The question here is what biaxial strain in the (10-10) plane brings the volume per atom of ScGe2SbTe5 (P3m1) to 29.33 Å³, to within 0.03 Å³. Calculations with rev-vdW-DF2 in VASP answer it. The runs are limited to the following settings: -0.5, 0, +0.5 and +1 %.

Starting point +1 %, result 29.54 Å³. The value so far is too high. Since stretching a crystal usually gives it more volume, the next run goes to 0 %, which gives 29.15 Å³.

A straight line through the last two runs reaches the target at about +0.46 %. The nearest available setting is +0.5 %, which gives 29.33 Å³. That is within the tolerance, so the search stops here.

A summary of each run follows, listed in the order it was done.

```json
[
  {"strain (%)": 1, "volume per atom (Å³)": 29.54},
  {"strain (%)": 0, "volume per atom (Å³)": 29.15},
  {"strain (%)": 0.5, "volume per atom (Å³)": 29.33}
]
```